## The strain along [001] under uniaxial stress at which Fe2PO5 (I4_1/amd) reaches the target volume per atom

The aim is to find the strain along [001] under uniaxial stress at which Fe2PO5 (I4_1/amd) has a volume per atom of 11.209 Å³, to within 0.006 Å³. Each run uses r2SCAN in VASP. The accessible settings are limited to -0.8, 0, +0.8 and +1.6 %.

The search begins at 0 %, which gives 11.131 Å³. So far the result is too low. It is known that stretching a crystal usually gives it more volume. The search therefore moves to +0.8 %, which gives 11.172 Å³.

A straight line through the last two runs reaches the target at about +1.52 %. The nearest available setting is +1.6 %, which gives 11.213 Å³. With the target at 11.209 Å³, the result falls within the tolerance. The search therefore stops.